# Determination of the biaxial strain in the (001) plane at which BaCaTi2O6 (P4mm) attains a specified in-plane stress

At which biaxial strain in the (001) plane does the in-plane stress of BaCaTi2O6 (P4mm) come to 6.3 GPa, to within 0.4 GPa? This is answered here by MACE-MPA-0 calculations using MACE. Calculations are available only at the settings -3, -1.5, +1.5 and +3 %.

At +1.5 %, a value of 2.7 GPa is obtained. So far the value is too low. It is known that more stretching needs more tensile stress, and the search is therefore moved to +3 %, where 6.4 GPa results. Agreement with the target within the tolerance is reached, and the search is closed, two runs having been made. Interpolation between the calculated points places exactly 6.3 GPa at roughly +2.96 %.